### Finding a crystal with the wanted maximum atomic spin moment among crystals that contain zinc

We search 11 crystals that contain zinc for one with a maximum atomic spin moment of 1.6 μB, within 0.1 μB, and calculate each candidate in turn with PBEsol in SIESTA. The following table gives the mean nearest-neighbour distance of the candidates, taken from earlier calculations.

| candidate | mean nearest-neighbour distance (Å) |
|---|---|
| Mn3Zn2Au (Cmmm) | 2.6435 |
| ZnNi3O4 (Pm-3m) | 2.0768 |
| ZnCr2Ni (P4/mmm) | 2.4772 |
| MnZnCd2Te4 (Cm) | 2.7053 |
| MnZnCd2S4 (Cm) | 2.3948 |
| Zn5NiO6 (P3m1) | 1.9595 |
| Mn2ZnS4 (spinel) | 2.3040 |
| MnZnO2 (I4_1/amd) | 2.1328 |
| Mn3Zn2Cd (Cmmm) | 2.6293 |
| MnZnBe4 (F-43m) | 2.2433 |
| ZnNi2O4 (spinel) | 1.9400 |

Among crystals that contain zinc, a larger mean nearest-neighbour distance mostly goes with a larger maximum atomic spin moment, according to earlier results. This guides which candidate we try.

For Mn2ZnS4, the first candidate, we get 2.0 μB.

Too high, so we pick MnZnO2, with a smaller mean nearest-neighbour distance of 2.1328 Å, and get 4.5 μB.

MnZnO2 moves the result away from the target, which shows the limits of the mean nearest-neighbour distance as a guide. Since the value is too high, we try ZnNi2O4, which has a smaller mean nearest-neighbour distance (1.9400 Å). It gives 0.8 μB.

From the last two points, a straight line gave about 1.9817 Å for the mean nearest-neighbour distance at the target. Zn5NiO6, with 1.9595 Å, was nearest among those left and gave 1.6 μB.

This is the crystal we look for, and no further candidates are needed.